Among 10 crystals that contain aluminium, one is sought whose formation energy lies within 0.020 eV/atom of -0.142 eV/atom. Candidates are calculated one after the other, using PET-OMat-S in UPET 0.3.1. Below is the mean nearest-neighbour distance for every candidate. These values were calculated earlier.

<table>
<tr><th>candidate</th><th>structure</th><th>mean nearest-neighbour distance (Å)</th></tr>
<tr><td>Al3GaSb4</td><td>Amm2</td><td>2.6946</td></tr>
<tr><td>Sc2Al6Ga3InP12</td><td>P1</td><td>2.3982</td></tr>
<tr><td>TaAl6Cu2Mo2</td><td>Cm</td><td>2.6280</td></tr>
<tr><td>InAlN2</td><td>P2/m</td><td>2.1452</td></tr>
<tr><td>Al2Ga4As3P3</td><td>Cm</td><td>2.4111</td></tr>
<tr><td>Sr6AlGaN6</td><td>P-6</td><td>2.1743</td></tr>
<tr><td>Al3GaIn2N6</td><td>P3m1</td><td>1.9487</td></tr>
<tr><td>AlCu2Mo3</td><td>P4/mmm</td><td>2.6582</td></tr>
<tr><td>Al4CdAs4S</td><td>R3m</td><td>2.4560</td></tr>
<tr><td>YAlAsP</td><td>Pmm2</td><td>2.5239</td></tr>
</table>

Among crystals that contain aluminium, those with a larger mean nearest-neighbour distance mostly have a higher formation energy. The search uses this as a guide.

Starting with Sc2Al6Ga3InP12 gives -0.560 eV/atom.

Below the target. The search turns to Al3GaSb4, whose mean nearest-neighbour distance is 2.6946 Å, a larger value. Its result is -0.144 eV/atom.

The crystal meets the target. No further candidates are needed.